## Searching crystals of four elements for a target minimum direct gap

The search covers 13 crystals of four elements and looks for a minimum direct gap of 1.2 eV ± 0.2 eV. Each candidate gets its own mBJ calculation in VASP 6.6.1. A prior relaxation with PBEsol supplies the structures used here. The table gives the known mean atomic mass of each candidate.

| candidate | structure | mean atomic mass (u) |
|---|---|---|
| TiSi2SnO8 | Immm | 29.23 |
| AlGaIn2P4 | Cm | 56.28 |
| Cd2Sn2SeS3 | Cm | 79.67 |
| LuTa2AlO8 | P2 | 57.65 |
| SrZrAl2O6 | R32 | 32.88 |
| KYPb2O6 | I-42m | 63.84 |
| Ta2Sn2Pb4O13 | Imm2 | 77.91 |
| YGaCu2O4 | P-3m1 | 43.71 |
| AlGaCu2O4 | P2/m | 35.97 |
| Al5GaSb4P2 | Cm | 62.80 |
| HfZnSi2O7 | C2 | 37.46 |
| Ca2ScTaO6 | P4/mmm | 40.21 |
| In2Cd3SnO8 | Cm | 58.11 |

Earlier results for crystals of four elements show a trend: as the mean atomic mass grows, the minimum direct gap mostly falls. This trend steers the choice of the next candidate. The search begins with TiSi2SnO8, whose minimum direct gap is 3.1 eV. The result exceeds the target. We move to a higher mean atomic mass and pick YGaCu2O4 (43.71 u), which gives 2.0 eV. A linear estimate points to a mean atomic mass of roughly 54.24 u. The closest remaining candidate is AlGaIn2P4, with 56.28 u. It yields 2.1 eV. The result for AlGaIn2P4 breaks the expected trend and moves away from the target, so more than the mean atomic mass counts. Since the value is too high, we choose KYPb2O6, whose mean atomic mass is higher at 63.84 u. Its result is 0.6 eV. The last two results, joined by a straight line, call for a mean atomic mass near 60.82 u. Among the candidates left, Al5GaSb4P2 at 62.80 u comes nearest and gives 1.1 eV. This crystal is the one the search looks for, and the search ends after five runs.